Calculations with PBE in VASP 6.6.1 are used to find the pressure at which the Drude plasma energy of V (bcc) comes to 8.28 eV, within 0.04 eV. The choice of setting is confined to 0, 5, 10 and 20 GPa, as runs cannot be performed anywhere else.

A first run was made at 0 GPa, giving 8.07 eV. The first run was made at an end of the available range, and the value obtained was too low. Only settings on one side therefore remain, and 10 GPa is used next. A value of 8.51 eV is obtained. A linear estimate from the last two runs places the target near 4.8 GPa. The closest available setting is 5 GPa, where 8.30 eV was obtained. This agrees with the target of 8.28 eV within the tolerance. The search is therefore completed, after three runs.